At which biaxial strain in the (001) plane does the band gap of LaAlO3 (cubic perovskite) reach 3.252 eV, within 0.020 eV? This question is answered by calculations with PBE in FLEUR. The geometries entering these calculations come from an earlier relaxation with PBEsol. The setup permits calculations at -2.25, -1.5, -0.75 and 0 %, and no other values can be chosen.

Starting at 0 %, the value comes out as 3.551 eV. An initial value above the target, obtained at the limit of the range, left settings on only one side to try. Next was −0.75 %: 3.398 eV.

According to a straight line through the last two points, the target lies at roughly −1.47 %. At −1.5 %, the nearest available setting, the value is 3.240 eV. This meets the target: at −1.5 %, the value is 3.240 eV.

The following table records each of the preceding runs, arranged in the order in which they were made.

| strain (%) | band gap (eV) |
|---|---|
| 0 | 3.551 |
| −0.75 | 3.398 |
| −1.5 | 3.240 |